Goal: among 13 crystals that contain tin, find one whose mean nearest-neighbour distance is 1.969 Å within 0.040 Å. Calculations use PBE in GPAW 26.7.0, one crystal at a time. The table lists the known mean atomic mass of every candidate.

| candidate | mean atomic mass (u) |
|---|---|
| NbGeSnC (Pmm2) | 74.06 |
| CsSn4As3 (P4/mmm) | 104.06 |
| Si5Ge5SnC (Pm) | 52.86 |
| Mn3Au3Sn2 (Amm2) | 124.14 |
| SnO2 (I-42d) | 50.24 |
| SrSn2Pb (P4/mmm) | 133.06 |
| TiSnPbC (P3m1) | 96.45 |
| SiGe3Sn2 (Cm) | 80.57 |
| In2NiPdSn4 (P-3m1) | 108.70 |
| BaLi2SnSe4 (I-42m) | 73.23 |
| CuAu2Pt3Sn6 (P-3m1) | 146.25 |
| GeSnO3 (Amm2) | 47.87 |
| Ni4CuAgSn2 (R-3m) | 80.45 |

Among crystals that contain tin, mean atomic mass and mean nearest-neighbour distance mostly rise together: a higher mean atomic mass tends to mean a larger mean nearest-neighbour distance. This guides our choice.

The search begins with TiSnPbC. The result is 2.286 Å. Since the result is too high, the next candidate has a lower mean atomic mass: BaLi2SnSe4, at 73.23 u, giving 2.682 Å. Against the rule of thumb, BaLi2SnSe4 moves away from the target. The mean atomic mass is not all that matters. Since the result is too high, the next candidate has a lower mean atomic mass: GeSnO3, at 47.87 u, giving 1.983 Å. The result meets the target of 1.969 Å, so this is our crystal.